## Biaxial strain in the (100) plane as a handle on the mean nearest-neighbour distance of BaZr2PbO6 (Cm)

At which biaxial strain in the (100) plane does the mean nearest-neighbour distance of BaZr2PbO6 (Cm) reach 2.1776 Å, to within 0.0007 Å? We answer this with SevenNet-l3i5 calculations in SevenNet. The set of possible settings is limited to -2.25, -1.5, -0.75 and 0 %.

The search begins with a run at 0 %, which gives 2.1852 Å. The value so far is too high. Since stretching a crystal usually moves its atoms apart, the next run uses -0.75 %, which gives 2.1847 Å. The last step went the right way but not far enough, so we go further, to -2.25 %. It gives 2.1709 Å. A linear estimate from the last two runs puts the target near -1.52 %. We run at -1.5 %, the closest setting available, and get 2.1780 Å. The result lies within the tolerance, and the search is done after four runs.